The target is a volume per atom of 26.88 Å³ for Hg5Se2S3 (Cm), within 0.01 Å³. The setting to vary is the strain along [010] under uniaxial stress. Each run uses PBEsol in Quantum ESPRESSO 7.5. The search is limited to the settings 0, +0.8, +1.6 and +2.4 %.

We start at 0 %. The result is 26.78 Å³. The value so far is too low. We know that stretching a crystal usually gives it more volume. The next setting is therefore +1.6 %. It gives 26.88 Å³. The result is close enough to 26.88 Å³. No further run is needed.